Our task is to find a crystal. It should have a longitudinal speed of sound of 3.52 km/s, within 0.10 km/s. The candidates are 13 crystals of four elements, and we calculate them one by one with MACE-MPA-0 in MACE. For each candidate, the mean nearest-neighbour distance has been calculated before. These values are collected below.

```
candidate	mean nearest-neighbour distance (Å)
Al4Ni3Cu3Ag2 (P3m1)	2.481
MgIn2SbP (P6_3mc)	2.774
ZrSi2GeO8 (Pm)	1.849
Mg3HgSe2S2 (P3m1)	2.540
MnAlIn2O6 (P-3m1)	1.982
Al3NiRhIr (P3m1)	2.552
AlGa4Sb3As2 (Imm2)	2.552
SrNb2PbO6 (Fm-3m)	2.222
In3AsPN (Pm)	2.378
Mg3Sn3Se2S4 (P2/m)	2.687
YBi2ClO4 (P4/mmm)	2.418
ZnCdC2O6 (R32)	1.485
GaInAsN (Pc)	2.169
```

Earlier results for crystals of four elements show a trend. Those with a larger mean nearest-neighbour distance mostly have a lower longitudinal speed of sound. We use this to guide our choice. The first candidate is In3AsPN. Its longitudinal speed of sound comes out as 4.41 km/s. The result is above what we want. We turn to Al3NiRhIr, which has a larger mean nearest-neighbour distance of 2.552 Å. Its calculation gives 5.69 km/s. Here the rule of thumb fails. Al3NiRhIr moved us away from the target. The mean nearest-neighbour distance does not explain everything. We continue. Since the value is too high, the next candidate is MgIn2SbP, with a larger mean nearest-neighbour distance of 2.774 Å. Its result is 3.56 km/s. This crystal fits. The search is over.